The question addressed here is at which pressure the mean nearest-neighbour distance of Mg4Ga2O7 (P6_3/mmc) reaches 1.92 Å, within 0.01 Å, and calculations with MACE at the MACE-MPA-0 level are used to answer it. Calculations are available only at 0, 4, 8 and 16 GPa, so the answer has to be drawn from these settings.

The opening run is made at 0 GPa and returns 1.98 Å. The result so far was too high, and since pressure usually brings the atoms closer together, the next run used 8 GPa, which gave 1.94 Å.

The last step did not go far enough, so the search advances to 16 GPa, obtaining 1.91 Å. As this result falls within the tolerance around the target of 1.92 Å, the search stopped at this point. Exactly 1.92 Å would, by interpolation between the runs, be attained near 13.33 GPa.

The runs described above are collected in the following table in the order in which they were carried out.

| pressure (GPa) | mean nearest-neighbour distance (Å) |
|---|---|
| 0 | 1.98 |
| 8 | 1.94 |
| 16 | 1.91 |